Screening crystals of three elements by transverse speed of sound

Here the target is a transverse speed of sound of 2.267 km/s, within 0.080 km/s. There are 9 crystals of three elements to choose from. We work through them one at a time with MACE-MPA-0 in MACE 0.3.16.

The mean atomic mass is already known for every candidate. It is listed below.

```
candidate         mean atomic mass (u)
TaW3Si8 (Cmmm)                      80
Fe4PdRu (Cmmm)                      72
VMn2Tl (Heusler)                    91
HfVN2 (P4/mmm)                      64
AlGa2P3 (I-4m2)                     43
GaAlAs2 (P3m1)                      62
MgNi5Te6 (P-31m)                    90
IrRuO4 (P2_1/c)                     60
TiNb3C4 (Pm-3m)                     47
```

Among crystals of three elements, a higher mean atomic mass mostly goes with a lower transverse speed of sound. We use this to choose the next candidate.

Start with HfVN2. The calculated transverse speed of sound is 3.224 km/s. Too high. The next candidate should have a higher mean atomic mass. We take Fe4PdRu (72 u), which gives 2.345 km/s. Fe4PdRu meets the target with 2.345 km/s. The search took two runs.